At what strain along [1-100] under uniaxial stress does HfTa2C3 (P-3m1) have a mean nearest-neighbour distance of 2.259 Å, within 0.001 Å? SevenNet-0 runs in SevenNet are used to find out. Runs are possible only at -1.5, -1, -0.5 and 0 %.

At −1.5 %, the first result is 2.248 Å. Because stretching a crystal usually moves its atoms apart, a value that is too low calls for a move toward −0.5 %. There the result is 2.255 Å. Drawing a straight line through the last two results puts the target at about +0.07 %. The run at 0 %, the nearest setting, gives 2.259 Å. Close enough to 2.259 Å. The search stops after three runs.